For AlI3 (single layer), I searched for the biaxial strain in its plane that brings the electron affinity to 3.740 eV ± 0.006 eV. All runs used PBE in CP2K. The available settings are limited to 0, +1, +2 and +3 %, and I have no runs at any other value.

At 0 %, the first result was 3.701 eV.

Because the first result was too low at the extreme setting, only one side of the range is left to search. I took +1 % next and obtained 3.740 eV.

The result lies within the tolerance of the target, so no further runs are needed.